Our goal was a volume per atom of 12.82 Å³, within 0.03 Å³, for ScInCu2O4 (C2/m). The question was which biaxial strain in the (010) plane gave this, and we found out by calculation with PBEsol in VASP. We restricted ourselves to -4.5, -3, -1.5 and 0 %, because no calculations could be carried out at any other setting.

As a starting point we chose -4.5 %. The result was 12.63 Å³. We were too low at this stage. Since stretching a crystal usually gives it more volume, we moved to -1.5 %, on the side that should correct this. That run gave 12.99 Å³. Using a linear estimate from the last two runs, we expected the target at about -2.9 %. The run at -3 %, the nearest available setting, gave 12.80 Å³. Since this was close enough to the target of 12.82 Å³, no further runs were needed.